We search among 8 crystals that contain niobium for one whose Debye temperature equals 841.46 K to within 10.00 K. Each candidate is calculated in turn, using PET-OMat-S in UPET 0.3.1. We already have the mean atomic mass for all candidates, and it is listed below.

```
candidate   structure  mean atomic mass (u)
TaNb3Co8          R3m                    78
NbVN2            Fdd2                    43
Zr2NbCN2         I4mm                    53
Nb3CN             R3m                    61
Ta2NbSiC2        I4mm                    84
TaNb4N5          C2/m                    62
NbCrN2           R-3m                    43
Nb3Co6PtW3         Cm                   106
```

Since earlier results for crystals that contain niobium show that a higher mean atomic mass mostly goes with a lower Debye temperature, the mean atomic mass of each candidate serves as a guide in choosing which one to try.

The first candidate is Nb3CN, and its Debye temperature comes out as 494.64 K.

That result is too low, so a crystal with a lower mean atomic mass comes next: NbVN2, whose mean atomic mass is 43 u. It gives 847.50 K.

This is within the tolerance around the target of 841.46 K, so the crystal sought has been found.